# A target net spin moment per atom among crystals that contain ruthenium

The aim is to find, among 10 crystals that contain ruthenium, one with a net spin moment per atom of 0.583 μB, to within 0.020 μB. The net spin moment per atom is calculated with PW91 in SIESTA 5.4.2, one candidate at a time. Structures come from an earlier relaxation with PBEsol.

Earlier calculations give the following density of states near the Fermi level for each candidate.

```
candidate           DOS within 0.2 eV of the Fermi level (states/eV per atom)
BaSrRu2O6 (Imm2)                                                         0.41
Co2RhRu (P4/mmm)                                                         1.34
SrCaRu2O6 (Imm2)                                                         0.45
SrRu2PbO6 (Imm2)                                                         0.49
SrRu2SnO6 (Imm2)                                                         0.59
FeNiRu2 (C2/m)                                                           1.12
Sr2HfRuO6 (I4/m)                                                         0.26
Ba2TaRuO6 (P4/mmm)                                                       0.28
RuSnPb2O6 (P4/mmm)                                                       0.33
TiV2RuO6 (R3)                                                            0.41
```

In crystals that contain ruthenium, as earlier results show, a larger net spin moment per atom mostly accompanies a higher density of states near the Fermi level. The search uses this as a guide.

First comes RuSnPb2O6. Its net spin moment per atom is 0.130 μB. That is too low. The next candidate has a higher density of states near the Fermi level: Co2RhRu (1.34 states/eV per atom), which gives 0.583 μB. This crystal is the one sought, and the search ends.